# Picking a crystal by density from crystals of space group R-3m

Question: which of the 11 crystals of space group R-3m has a density of 3.289 g/cm³, within 0.400 g/cm³? I calculate the density with rev-vdW-DF2 in CP2K, one candidate at a time. The mean atomic mass of each candidate, known before the search:

| candidate | mean atomic mass (u) |
|---|---|
| ScTlSe2 | 102 |
| LaTaP2I2 | 106 |
| SrCaCl4 | 45 |
| In3BN4 | 51 |
| ZrHf4N5 | 88 |
| Ti4NbN5 | 35 |
| Zr4NbN5 | 53 |
| Hf4NbN5 | 88 |
| NbSe2 | 84 |
| Hf2Si | 128 |
| Mg3ZnS4 | 33 |

I go by a trend from earlier results for crystals of space group R-3m: the ones with a higher mean atomic mass mostly also have a higher density. I begin with NbSe2 and get 6.162 g/cm³. Above target, so I go to Zr4NbN5, with a lower mean atomic mass of 53 u, and get 7.380 g/cm³. For Zr4NbN5 the value went the wrong way despite its mean atomic mass, so the rule of thumb does not hold every time. The search continues. Since the value is too high, I pick Mg3ZnS4, whose mean atomic mass is lower at 33 u. Result: 3.120 g/cm³. This is the crystal sought. Search finished after three runs.